**Strain normal to the plane of HgCdSe2 (P-4m2) and the biaxial strain in the (001) plane required for a given value**

Which biaxial strain in the (001) plane gives HgCdSe2 (P-4m2) a strain normal to the plane of -0.8 %, to a tolerance of 0.2 %? Runs with WC in SIESTA settle the question. Results can be obtained at -1, -0.5, +0.5 and +1 % and at no other setting.

The search begins at +1 %, which gives -1.6 %. The search has so far produced a value that is too low. Because a crystal that is stretched in a plane usually gets thinner across it, it proceeds to -0.5 %, where the result is 0.8 %.

Drawing a straight line through the two latest results gives roughly +0.50 %. The run is made at +0.5 %, the nearest available, and returns -0.8 %. This falls within the tolerance of the target, so the search ends.

The following table gives every run, in the sequence in which it was performed.

| strain (%) | normal strain (%) |
|---|---|
| 1 | -1.6 |
| -0.5 | 0.8 |
| 0.5 | -0.8 |